**Volume per atom of CaV2As2 (P-3m1) as a function of biaxial strain in the (0001) plane**

Calculations in VASP with PBE are used here. They should find the biaxial strain in the (0001) plane at which CaV2As2 (P-3m1) reaches a volume per atom of 19.562 Å³, within 0.040 Å³. Each run must use one of the listed settings. These are -0.75, 0, +0.75 and +1.5 %.

We start at 0 %. The result is 19.688 Å³. Our value is too high. Because stretching a crystal usually gives it more volume, the search moves toward -0.75 %. That run gives 19.488 Å³. So no available setting works. The neighbours -0.75 % and 0 % bracket 19.562 Å³, but both results fall outside the tolerance. -0.75 % is closest, with 19.488 Å³. A straight line through the two results meets the target at roughly -0.47 %.